Locating a given band gap among crystals that contain indium

The aim is to identify, among 11 crystals that contain indium, a crystal whose band gap is 1.747 eV to within 0.070 eV. Candidates are calculated one after another with PBEsol using CP2K 2026.2. Before the present calculations, each structure was relaxed with r2SCAN.

The candidates and their known mean atomic mass are as follows.

```
candidate     structure  mean atomic mass (u)
ScAl2InN4          P2/m                 33.72
ScZn3InO6           R3m                 41.08
In2Ag2Au3Sn3         Pm                139.24
AlGa4InP6          P3m1                 50.54
LiIn2F6            P321                 38.95
LaAl2InO6           R32                 40.37
YScInN3            Imm2                 48.45
In3Ni2Au           Cmmm                109.80
In3Ni2Cu           Cmmm                 87.57
InAsO4           P3_121                 42.29
In6Pd            P4/mmm                113.62
```

For crystals that contain indium, earlier results indicate that mean atomic mass and band gap mostly move in opposite directions. Candidates with a higher mean atomic mass are therefore expected to have a smaller band gap.

The first calculation, for LiIn2F6, yields 0.000 eV. This result is too low. A crystal with a lower mean atomic mass is therefore next. This is ScAl2InN4, with a mean atomic mass of 33.72 u. It gives 1.770 eV. The search is complete: ScAl2InN4 reaches 1.770 eV, within the tolerance.